This section looks among 15 crystals that contain oxygen for one whose minimum direct gap lies within 0.20 eV of 6.56 eV. Each candidate was calculated in turn with HSE06@PBE in GPAW. All structures had first been relaxed using r2SCAN.

The search draws on the known mean atomic mass of each candidate, given in this table.

| candidate | mean atomic mass (u) |
|---|---|
| Ag2CO3 (P6_3/mmc) | 46 |
| KTaO3 (cubic perovskite) | 54 |
| HfSi3O8 (Fmm2) | 33 |
| CsAlSiO4 (P6_3) | 36 |
| RbSrCO3F (P-6m2) | 36 |
| KNbO3 (cubic perovskite) | 36 |
| La2LuAlO6 (P-6m2) | 58 |
| NaLaHf2O6 (Imm2) | 61 |
| CaZr2PbO6 (P4/mmm) | 53 |
| HfWO5 (I4mm) | 63 |
| CdSnO2 (P2_1/m) | 66 |
| Ca5ZnO6 (P2/m) | 30 |
| MgCdPb2O4 (Pm) | 77 |
| SrCaZrSnO6 (F-43m) | 43 |
| LiBiTeO6 (Imma) | 49 |

For crystals that contain oxygen, earlier results indicate that the minimum direct gap is mostly smaller where the mean atomic mass is higher. I chose the candidates accordingly.

I began with HfWO5, which gave 3.30 eV.

The value was too low. CsAlSiO4 has a lower mean atomic mass (36 u) and gave 6.51 eV.

With this result inside the tolerance, this crystal is the one sought, found after two runs.